Find the biaxial strain in the (001) plane that brings the strain normal to the plane of AlInSbP (Pmm2) to -1.55 % within 0.20 %. Calculations use PET-OMat-S in UPET 0.3.1. Restrict the search to -2, -1, +1 and +2 %, since these are the only settings at which runs can be carried out.

The first run, at +1 %, gives -1.06 %. So far the result is too high, and a crystal that is stretched in a plane usually gets thinner across it. This points to +2 %, where we obtain -2.08 %. The target of -1.55 % falls between the results for +1 % and +2 %, which are adjacent settings, yet neither result is within the tolerance. We therefore report the closest, +1 %, at -1.06 %. Linear interpolation between the two places the target at roughly +1.5 %.